We search for the number of layers at which the band gap of PtO2 (P6_3mc) reaches 1.688 eV within 0.020 eV, computing each run with PBE+D3(BJ) in VASP. The setup permits runs at 1, 2, 3 and 5 layers. No intermediate or further settings enter the calculation.

The first run, at 5 layers, gives 1.331 eV. With the first setting at the edge of the range and its value too low, the search has only one direction to go. It proceeds to 3 layers, which gives 1.435 eV. Not far enough yet. The next run goes on to 2 layers and returns 1.522 eV. The last step goes the right way but not far enough, so we continue to 1 layer. It gives 1.694 eV. This is close enough to the target of 1.688 eV, and the protocol ends after four runs.

The table that follows gives the complete list of runs, ordered as we perform them.

```
layers  band gap (eV)
5               1.331
3               1.435
2               1.522
1               1.694
```